# Setting the density of GaSe (R3m) by varying the biaxial strain in the (0001) plane

Using MACE with MACE-MPA-0+D3(BJ), runs at several settings were made to find the biaxial strain in the (0001) plane at which the density of GaSe (R3m) is 4.92 g/cm³, within 0.01 g/cm³. Only the settings -0.75, 0, +0.75 and +1.5 % were available for the runs.

The first run, at 0 %, gives 5.02 g/cm³. It is known that stretching a crystal usually lowers its density. As the current value was too high, this pointed towards +1.5 %, and that run returned 4.92 g/cm³. Since this result lies within the tolerance, the search was complete after two runs.